We're looking among 13 crystals that contain sodium for one with an effective electron mass of 0.18 mₑ, give or take 0.02 mₑ. Each candidate is calculated with PBE in VASP, one after the other. We can start from what earlier calculations tell us, namely the band gap of each candidate:

| candidate | band gap (eV) |
|---|---|
| NaLiNb2Se6 (R3) | 0.6 |
| Na2Te (antifluorite) | 2.0 |
| KNaTaAsO6 (F-43m) | 2.0 |
| NaLi2Ag2F5 (Imm2) | 0.9 |
| NaLaZrHfO6 (F-43m) | 2.6 |
| RbNaH2O2 (Pm) | 2.5 |
| Na8SeS3 (Pm-3m) | 2.3 |
| NaLaPI (P4/mmm) | 0.3 |
| NaBiS2 (Cmmm) | 1.1 |
| NaPSeS (R3m) | 0.6 |
| Na2LiInP2 (P-4m2) | 0.4 |
| K4NaAgCl6 (Cmmm) | 2.8 |
| NaLi3C2O6 (C2/m) | 4.0 |

Among crystals that contain sodium, a larger band gap has mostly gone with a larger effective electron mass in earlier results, so we can use the band gap as a guide. We start with NaLaZrHfO6, and its effective electron mass comes out at 3.13 mₑ. Too high. We go to a smaller band gap and take NaLaPI, whose band gap is 0.3 eV. That gives 0.18 mₑ. That is within the tolerance, so this crystal is the one we were looking for, found after two runs.